Tuning the band gap of BN (P6_3/mmc) by strain along [11-20] under uniaxial stress

The question addressed here is at which strain along [11-20] under uniaxial stress the band gap of BN (P6_3/mmc) comes to 3.298 eV within 0.008 eV. Calculations with LDA in PySCF provide the answer. All structures had been relaxed with rev-vdW-DF2 prior to the calculations reported here. Runs can be carried out at -2, -1, 0, +1 and +2 %, and at no other setting.

A first calculation at 0 % yields 3.353 eV. The value is above the target, but one result cannot show how the setting should change. A second run at +2 % gives 3.280 eV. The target falls between the values obtained at 0 % and +2 %. A run at +1 %, which lies between these settings, yields 3.320 eV. No available setting meets the target within the tolerance. The target of 3.298 eV lies between the results for the neighbouring settings +1 % and +2 %, but neither result is close enough. The nearest is +2 %, with 3.280 eV, and a linear interpolation between the two reaches the target at about +1.5 %.

The runs are summarized below in the sequence in which they were made.

| strain (%) | band gap (eV) |
|---|---|
| 0 | 3.353 |
| 2 | 3.280 |
| 1 | 3.320 |